Screening crystals that contain silicon by band gap

Which of these 10 crystals that contain silicon has a band gap of 2.296 eV, give or take 0.200 eV? We work through them one by one with HSE06@PBE runs in GPAW. The structures used here were relaxed with PBE first. The candidates with their known mean atomic mass:

| candidate | mean atomic mass (u) |
|---|---|
| Mg3SiO5 (R3m) | 20.11 |
| Si7Ge4Sn3 (Cm) | 60.23 |
| Si3SnC4 (P3m1) | 31.38 |
| Si3SnO8 (Cmmm) | 27.58 |
| Si2GePb3C6 (P31m) | 68.54 |
| Li2Al2Si3GeO12 (P1) | 20.84 |
| Ga2SiO5 (Pnma) | 30.94 |
| RuSi (zinc blende) | 64.58 |
| Si3SnO8 (P3m1) | 27.58 |
| Cd3SiO5 (P4/nmm) | 49.48 |

Earlier work on crystals that contain silicon suggests a rule of thumb: where the mean atomic mass is higher, the band gap is mostly smaller. We follow it here.

First candidate: Si3SnO8 (P3m1), with a band gap of 4.967 eV.

The last result is above the target, so the search moves to a higher mean atomic mass. Cd3SiO5, with 49.48 u, gives 2.342 eV.

That settles it: this is the crystal we were looking for.